This search goes through 14 crystals of two elements to find one with a density of 3.445 g/cm³, within 0.200 g/cm³. The density is calculated with PBE0 in the unnamed code, one candidate at a time.

To guide the choice, the table below gives the known mean atomic mass for every candidate.

```
candidate     structure  mean atomic mass (u)
ZnSe        zinc blende                  72.2
MgS         zinc blende                  28.2
InPd          CsCl type                 110.6
SnO           CsCl type                  67.4
SiO2           P4_12_12                  20.0
KCl           CsCl type                  37.3
NaI           rock salt                  74.9
Mg2Sn      antifluorite                  55.8
LiBr          rock salt                  43.4
TiSi        zinc blende                  38.0
NaH            P6_3/mmc                  12.0
KI            rock salt                  83.0
KBr           rock salt                  59.5
GaF           CsCl type                  44.4
```

What do earlier results for crystals of two elements tell us? Mostly, a higher mean atomic mass goes together with a higher density, and we will let this guide the choice.

First on the list is NaI, which gives a density of 3.671 g/cm³. That is too high, so next is a crystal with a lower mean atomic mass: ZnSe, at 72.2 u. It gives 5.166 g/cm³. The result for ZnSe moved away from the target, against the rule of thumb. So mean atomic mass is not all that counts, and the search continues. Because the result is too high, we choose Mg2Sn, whose mean atomic mass of 55.8 u is lower. Its result is 3.598 g/cm³. That does it: Mg2Sn gives 3.598 g/cm³, within range of 3.445 g/cm³, after three runs.